Which of 8 crystals of space group P-3m1 has a minimum direct gap of 1.1 eV, within 0.1 eV? The minimum direct gap is calculated for one candidate at a time with rev-vdW-DF2 in Quantum ESPRESSO. For each candidate, the volume per atom is already known from earlier calculations:

```
candidate  volume per atom (Å³)
ZrSeS                     23.88
WMoSe4                    20.61
Ba2Bi2Se5                 31.96
Sr2Bi2Se5                 29.71
ZrHf4Se10                 25.17
Ca2Bi2Se5                 27.78
Sb2S3                     24.92
HfSeS                     23.54
```

For crystals of space group P-3m1, earlier results suggest that the minimum direct gap is mostly smaller where the volume per atom is larger. The choice of candidates follows this trend.

Starting with HfSeS, the minimum direct gap comes out at 1.5 eV. The result is above the target. The next candidate, Ca2Bi2Se5, has a larger volume per atom of 27.78 Å³ and gives 0.8 eV. Joining the last two results with a straight line points to a volume per atom of roughly 25.96 Å³. Of those left, ZrHf4Se10, at 25.17 Å³, is nearest. It gives 1.1 eV. Since the value is within the tolerance, this crystal is the answer, and no further crystals need to be checked.